**Mg3ZnS4 (C2/m): finding the biaxial strain in the (010) plane that gives a chosen mean nearest-neighbour distance**

Goal: find the biaxial strain in the (010) plane at which Mg3ZnS4 (C2/m) has a mean nearest-neighbour distance of 2.593 Å (±0.002 Å). All runs used PET-OMat-S in UPET. Runs are only available at -2.4, -1.2, 0, +1.2 and +2.4 %.

The first run, at 0 %, gives 2.585 Å. Since stretching a crystal usually moves its atoms apart and the value so far is too low, +2.4 % is the next setting to try. It gives 2.593 Å. That is close enough, so the search stops after two runs.